## TiTaN2 (P-6m2): finding the pressure that gives a chosen density

At what pressure does the density of TiTaN2 (P-6m2) reach 11.070 g/cm³, within 0.010 g/cm³? Calculations with LDA in VASP 6.6.1 answer this question. Only the settings 0, 2, 4 and 8 GPa can be computed.

The first run, at 0 GPa, gives 10.941 g/cm³.

The current value is too low. Since pressure raises the density, the setting should move accordingly. The next run uses 2 GPa. Its value is 11.005 g/cm³.

By a linear estimate, the target lies at about 4.0 GPa. The closest setting we can use is 4 GPa, which gives 11.068 g/cm³.

The result falls within the tolerance around the target. The search is complete after three runs.